### Search for the biaxial strain in the (001) plane that gives Sr2Sb2S3O2 (C2/m) a target mean nearest-neighbour distance

The question is at which biaxial strain in the (001) plane the mean nearest-neighbour distance of Sr2Sb2S3O2 (C2/m) reaches 2.3385 Å, within 0.0020 Å. Calculations with r2SCAN+rVV10 in the unnamed code answer it. Calculations can be performed at -2.4, -1.2, 0, +1.2 and +2.4 % and at no other setting.

Run 1: 0 %. Result: 2.3212 Å.

The current value is too low. It is known that stretching a crystal usually moves its atoms apart. The next setting is chosen on that basis. The run uses +2.4 %. It gives 2.3375 Å. This value is within the tolerance around the target of 2.3385 Å. The search is complete after two runs.